## Ni2Cu3Pd4Sn3 (P3m1): mean nearest-neighbour distance against pressure

Ni2Cu3Pd4Sn3 (P3m1): vary pressure until the mean nearest-neighbour distance is 2.558 Å (tolerance 0.002 Å). Calculated with PET-MAD-S 1.6 using UPET 0.3.1. Runs are available only at 0, 2, 4 and 6 GPa.

The first calculation, at 4 GPa, gives 2.555 Å.

0 GPa was chosen next because pressure usually brings the atoms closer together and the value so far is too low. It gives 2.573 Å.

Bracketed by 0 GPa and 4 GPa. Run at 2 GPa, in between: 2.564 Å.

Between 2 GPa and 4 GPa, which are neighbours among the available settings, the result passes 2.558 Å, but neither run is within tolerance. Best available: 4 GPa, 2.555 Å. Estimated crossing by linear interpolation: about 3.3 GPa.